We determine the biaxial strain in the (010) plane at which the density of ZrHfTi2N4 (Pmmm) reaches 8.08 g/cm³ within 0.01 g/cm³, using SevenNet-l3i5 calculations in SevenNet. Within this study, simulations are restricted to -0.8, 0, +0.8 and +1.6 %.

Initially, at 0 %, the value is 7.99 g/cm³. The value so far is too low. Since stretching a crystal usually lowers its density, the next run uses -0.8 % and gives 8.08 g/cm³. The result agrees with the target of 8.08 g/cm³ within the tolerance, and the search is complete.